The strain along [0001] under uniaxial stress at which MgB2 (P6/mmm) reaches a target Fermi velocity

At which strain along [0001] under uniaxial stress does the Fermi velocity of MgB2 (P6/mmm) come to 8.422 ×10⁵ m/s, within 0.006 ×10⁵ m/s? Calculations with PBE in VASP 6.6.1 are used to answer this. Calculations are available only at the following settings: -1.6, -0.8, 0, +0.8 and +1.6 %.

Starting at 0 %, the result is 8.349 ×10⁵ m/s. That falls short of the target, but one point alone does not indicate which way to go. A second run at +1.6 % gives 8.306 ×10⁵ m/s.

Reversing direction, the next run is made at −0.8 %, and gives 8.383 ×10⁵ m/s. Drawing a straight line through the last two results gives about −2.02 % for the target. The run is made at −1.6 %, the nearest available setting, and yields 8.420 ×10⁵ m/s. The result agrees with the target of 8.422 ×10⁵ m/s within the tolerance, so the search stops here.